We sought the strain along [001] under uniaxial stress at which the band gap of AlInP2 (P-4m2) reaches 1.49 eV to within 0.01 eV, using PBEsol calculations in SIESTA 5.4.2. Runs are available at 0, +1, +2 and +3 % and at no other settings.

The first calculation, at 0 %, gave 1.53 eV.

An extreme setting was used for the first run, and its value exceeded the target. The remaining candidates therefore all lay to one side of it. Moving to +1 % gave 1.49 eV. The result is within the tolerance, and no further runs were needed. In total the search took two runs.